Which strain along [1-100] under uniaxial stress gives Hf4Te3Se3S2 (P3m1) a transverse strain of 0.397 %? We accept results within 0.040 %. The calculations use VASP with PBE+D3(BJ). The choice is limited to -2, -1, +1 and +2 %. A run at a setting in between is not possible.

The first setting is +1 %. It gives -0.206 %.

With the value too low, and knowing that a crystal that is stretched in one direction usually shrinks across it, we choose -2 %. This run gives 0.380 %.

It is within the tolerance. So two runs were enough to reach the target.